Which biaxial strain in the (001) plane gives Zn5SeS4 (I-4m2) the wanted volume per atom

We search for the biaxial strain in the (001) plane that brings the volume per atom of Zn5SeS4 (I-4m2) to 20.636 Å³, with a tolerance of 0.040 Å³. Each run uses Stillinger-Weber in LAMMPS. The calculations can be set up for the following settings and no others: -2.4, -1.2, 0, +1.2 and +2.4 %.

The first run, at 0 %, gives 20.442 Å³.

It is known that stretching a crystal usually gives it more volume. The value so far is too low, so the next run uses +2.4 %, with a result of 20.838 Å³.

A straight line through the last two points hits the target at about +1.2 %. At +1.2 %, the closest available, we obtain 20.642 Å³.

This falls within the tolerance. The search is complete after three runs.